Which of 12 crystals of two elements has an effective hole mass of 0.8 mₑ, within 0.1 mₑ? I calculate the effective hole mass one candidate at a time with GLLB-SC in GPAW. The geometries come from an earlier relaxation with r2SCAN+rVV10. Earlier calculations supply the following band gaps for the candidates.

```
candidate        band gap (eV)
AlN (P6_3/mmc)             4.2
PbO (Pbcm)                 3.8
SnO (Pmn2_1)               2.5
PbS (Cmcm)                 2.1
PbS (P6_3mc)               1.1
MoO3 (Pnma)                3.6
MoS2 (R3m)                 1.4
B2Te3 (R-3c)               0.8
Se2C (Pa-3)                3.6
PbTe (Cmcm)                1.3
WTe2 (P6_3/mmc)            1.3
B2Se3 (R-3c)               1.9
```

Guide for the choice: in earlier results for crystals of two elements, crystals with a larger band gap have mostly had a larger effective hole mass.

My first run is for MoO3. The effective hole mass is 1.7 mₑ. That is too high, so I turn to a crystal with a smaller band gap: PbS (Cmcm), at 2.1 eV. It gives 0.3 mₑ. The linear estimate from the last two runs is a band gap near 2.6 eV. The closest remaining candidate is SnO, at 2.5 eV. It gives 0.8 mₑ. This crystal fits the requirement. Search complete.